Here the question is at which share of Zn replaced by Cd the volume per atom of ZnS (zinc blende) comes to 21.50 Å³ (within 0.30 Å³). Calculations with TPSS in VASP provide the answer. Runs are available at 0, 25, 50, 75 and 100 % and at no other settings.

At 50 %, the starting point, the result is 22.87 Å³.

This is too high, and a single run does not tell us which way to go, so we made a second run at 0 %. It gives 19.93 Å³.

The linear estimate based on the last two runs is about 27 %. Running at 25 %, the nearest setting on offer, gives 21.38 Å³.

The result falls within the tolerance, so this setting is the one we keep.